To find the share of Ru replaced by V at which the lattice parameter c of Ru (hcp) comes to 4.232 Å (within 0.001 Å), I did a series of HSE06 calculations with the unnamed code. The setup allows runs at 0, 2.78, 4.17 and 6.25 %, but not at any other setting.

First I tried 4.17 % and got 4.224 Å.

It came out too low. To find out which way to go, I ran 0 % as well and got 4.232 Å.

This lands close enough to the target of 4.232 Å, and the search ended after two runs.